Among 11 crystals of space group P3m1, the aim is to find one with a Fermi velocity of 2.429 ×10⁵ m/s, within 0.100 ×10⁵ m/s, calculating one candidate at a time with vdW-DF-cx in SIESTA. Already known for all candidates, the mean atomic mass is collected in the table below.

```
candidate,mean atomic mass (u)
TiNbGe,71.1
TaWSi,131.0
NbVC,52.0
VSbCl,69.4
TaWGe,145.8
TiNbC,50.9
TiNbSi,56.3
Cu2AgAu,108.0
ScInSiS,55.0
TaSbCl,112.7
PtTeS,118.2
```

Within crystals of space group P3m1, earlier results show that the Fermi velocity is mostly higher where the mean atomic mass is higher. This tendency guides the selection. First, TaSbCl is calculated, giving a Fermi velocity of 5.291 ×10⁵ m/s. To bring the value down, the next candidate is TiNbGe, whose mean atomic mass is lower at 71.1 u. The result is 2.917 ×10⁵ m/s. According to a linear estimate from the last two results, the target lies at a mean atomic mass of about 62.5 u. Among those left, TiNbSi is nearest (56.3 u) and gives 3.766 ×10⁵ m/s. Moving away from the target, the result for TiNbSi runs against the rule of thumb, and mean atomic mass evidently is not all that counts. The search goes on. With the value too high, NbVC follows, having a lower mean atomic mass of 52.0 u. It gives 2.457 ×10⁵ m/s. The tolerance is satisfied, which identifies this crystal as the one the search was looking for.